Which of 12 crystals that contain sodium has a band gap of 3.618 eV, within 0.100 eV? The band gap is calculated with WC in Quantum ESPRESSO, one candidate at a time. Before these calculations, the structures were relaxed with r2SCAN, which is not the method used here.

The mean atomic mass is already known for each candidate and is listed below.

| candidate | mean atomic mass (u) |
|---|---|
| Na4SrCS (P-6m2) | 31.95 |
| Na2HgSiO4 (C222_1) | 42.33 |
| Ba3NaP (P6_3/mmc) | 93.19 |
| Na2CdSiO4 (C222_1) | 31.31 |
| Na3Ga2Tl3N6 (P-6) | 64.69 |
| CsK2NaCl4 (Amm2) | 46.99 |
| NaPb3 (P4/mmm) | 161.15 |
| NaLaSi2O6 (P4/mmm) | 31.41 |
| NaTaO3 (R3c) | 50.39 |
| NaH (rock salt) | 12.00 |
| Na2SrSiS4 (P-42c) | 36.24 |
| Na3SeO4F (I4/mcm) | 25.66 |

For crystals that contain sodium, previous results indicate that the band gap is mostly smaller where the mean atomic mass is higher. Candidates are chosen accordingly.

1. The search begins with Na4SrCS. Its band gap is calculated as 0.000 eV.
2. The result falls short of the target, so the search turns to a lower mean atomic mass. With NaH, whose mean atomic mass is 12.00 u, the value is 3.666 eV.

The crystal therefore meets the requirement, and the search stops after two runs.